Adjusting biaxial strain in the (0001) plane to reach a set strain normal to the plane for GaIn3O6 (R3)

Calculations with PBEsol in Quantum ESPRESSO 7.5 are used to find the biaxial strain in the (0001) plane at which the strain normal to the plane of GaIn3O6 (R3) equals 0.8 % to within 0.1 %. Only -1.5, -0.75, +0.75 and +1.5 % are available as settings for the runs.

Run 1 at +0.75 %: -0.7 %. The result so far is too low, and a crystal that is stretched in a plane usually gets thinner across it. On that basis the search continues with -1.5 %, which returns 1.5 %. The last two runs, joined by a straight line, point to roughly -0.78 %. Run at -0.75 %: 0.8 %. This agrees with the target within tolerance, which ends the search.